## Identification of a crystal with a specified effective hole mass among crystals that contain phosphorus

An effective hole mass of 0.24 mₑ, within 0.01 mₑ, is the target of this search among 11 crystals that contain phosphorus. For each candidate, the effective hole mass is obtained from a separate PBE calculation in the unnamed code. Earlier calculations provide the minimum direct gap for each candidate. These values are collected below.

\begin{tabular}{lrr}
\hline
candidate & structure & minimum direct gap (eV) \\
\hline
Al3InSb2P2 & R3m & 0.368 \\
GaP & wurtzite & 1.284 \\
Al6As5P & P31m & 1.779 \\
AlGa2As2P & Pm & 0.992 \\
Al2GaInP4 & P-4m2 & 1.650 \\
Al2Ga3As4P & R3m & 0.727 \\
MgGeP2 & Pna2\_1 & 1.585 \\
ScAlP2 & P3m1 & 1.801 \\
AlGa3As2P2 & Cm & 1.026 \\
Al4SbAs2P & R3m & 0.719 \\
Al2GaAs2P & Imm2 & 1.540 \\
\hline
\end{tabular}

For crystals that contain phosphorus, it is known from earlier results that a larger minimum direct gap is mostly accompanied by a larger effective hole mass. This trend is used to select the next candidate.

1. For AlGa3As2P2, the first candidate, the calculated effective hole mass is 0.19 mₑ.
2. A larger minimum direct gap is sought in the next candidate because the last result lies below the target. This leads to GaP, with 1.284 eV, which gives 0.24 mₑ.

With this result inside the tolerance, the crystal is identified as the one sought, after two runs.